The minimum direct gap of crystals of space group I-42d and selection of a candidate with the target value

For a set of 8 crystals of space group I-42d, a candidate with a minimum direct gap of 1.2 eV, within 0.1 eV, was sought. The calculations were performed with VASP and EV93, one candidate at a time. The atomic positions and cell parameters had been optimized with r2SCAN before these calculations were performed. The candidates are listed below together with their known mean atomic mass.

| candidate | mean atomic mass (u) |
|---|---|
| LiInS2 | 46.5 |
| LiYS2 | 40.0 |
| GeSe2 | 76.9 |
| MgHgTe2 | 120.0 |
| MgSiAs2 | 50.6 |
| Al2GeSe | 51.4 |
| LiGaS2 | 35.2 |
| LiAlS2 | 24.5 |

For crystals of space group I-42d, earlier results indicate that the minimum direct gap is mostly smaller when the mean atomic mass is higher. This relation was applied in selecting the candidates. A value of 1.6 eV was obtained for the first candidate, MgSiAs2. As the value was too high, GeSe2 was taken next because of its higher mean atomic mass of 76.9 u. A value of 2.3 eV was obtained. With GeSe2, the result departed from the target despite the rule of thumb, so the mean atomic mass is evidently not decisive on its own. The search was then continued. A crystal with a higher mean atomic mass was required, since the result was too high. For MgHgTe2, with 120.0 u, the calculation yielded 1.2 eV. A value of 1.2 eV was found for MgHgTe2, which meets the target. The search thus required three runs.